We look among 11 crystals of space group I4/mcm for one with a density of 9.93 g/cm³, within 0.30 g/cm³. The density is calculated for one candidate at a time, with r2SCAN in VASP 6.6.1.

The mean atomic mass is known for every candidate. It is listed below.

| candidate | mean atomic mass (u) |
|---|---|
| Hf2Ir | 183.07 |
| CsHF2 | 42.98 |
| AlPd3 | 86.56 |
| Ti2Ir | 95.98 |
| ZnPbS2 | 84.17 |
| CoSn2 | 98.78 |
| AlGaS2 | 40.21 |
| Cs3MnBr5 | 94.80 |
| Zr2Ir | 124.89 |
| HgPb2 | 205.00 |
| Mn2P | 46.95 |

In earlier results for crystals of space group I4/mcm, a higher density mostly comes with a higher mean atomic mass. Candidates are chosen with this in mind. The search begins with Hf2Ir, which gives 15.39 g/cm³. This is too high, so a crystal with a lower mean atomic mass is next: CoSn2, with 98.78 u. It gives 9.09 g/cm³. Since the value is too low, we try Zr2Ir. Its mean atomic mass of 124.89 u is higher. The result is 10.17 g/cm³. This is the crystal sought. In total, three runs were made.